**Finding the share of Rb replaced by K that gives Rb3Au3Sb2 (R-3m) a chosen mean nearest-neighbour distance**

This protocol describes a search for the share of Rb replaced by K at which the mean nearest-neighbour distance of Rb3Au3Sb2 (R-3m) equals 3.0317 Å within 0.0020 Å. All runs use PBEsol in VASP. No settings other than 0, 33.3, 66.7 and 100 % can be used for a run.

The first run, at 100 %, gives 3.0201 Å.

We started at the edge of the range of settings, and the value obtained there falls short of the target. This leaves only one side open. The second step therefore takes 66.7 %, and the calculation returns 3.0305 Å.

Since this value is within the tolerance, we stop here, after two runs.